# Minimum direct gap of crystals that contain copper: search for a target value

The aim is a crystal among 11 crystals that contain copper whose minimum direct gap is 2.8 eV, within 0.1 eV. The minimum direct gap is obtained with HSE03 in the unnamed code for one candidate after another. Geometries were taken from a prior relaxation with PBEsol. The candidates and their known mean atomic masses are:

```
candidate   structure  mean atomic mass (u)
Cs2YCuBr6       Fm-3m                    90
NaCuH2O2           C2                    20
Cu2IBr           P3m1                    83
ScAl2Cu3O6       C2/m                    32
NaCuH2S2           C2                    25
CuInS2          P-4m2                    61
ScIn2Cu3O6       C2/m                    47
ScGa2Cu3O6       C2/m                    39
InCuSe2         I-42d                    84
Sc2CuAgS4         I-4                    49
In2CuAgS4         I-4                    66
```

Earlier data on crystals that contain copper show that the minimum direct gap is mostly smaller where the mean atomic mass is higher. This holds for crystals that contain copper and directs the search.

For Sc2CuAgS4, the first candidate, the minimum direct gap comes out as 2.5 eV. The target lies above this value, so ScGa2Cu3O6, at a lower mean atomic mass of 39 u, is calculated next: 2.6 eV. This is too low, so a crystal with a lower mean atomic mass is next: ScAl2Cu3O6, at 32 u. It gives 3.4 eV. Expected range for the mean atomic mass: 32 u to 39 u, from the results so far and the search rule. Target: 2.8 eV. No untried candidate falls inside this range. Nearest computed value: 2.6 eV, for ScGa2Cu3O6.